Using PBE in the unnamed code, I searched for the biaxial strain in the (100) plane that gives GaPb2SbO6 (P4/mmm) a volume per atom of 12.88 Å³, within 0.03 Å³. My calculations cover -2, -1, 0, +1 and +2 % and nothing else.

The run at +2 % comes first and gives 13.37 Å³. The last result was too high. Since stretching a crystal usually gives it more volume, the target lies toward 0 %, and that run gave 13.02 Å³.

From a straight line through the last two points, the target should lie at about -0.8 %. The closest setting I can use is -1 %, and it gives 12.86 Å³. This falls within the tolerance, so I ended the search.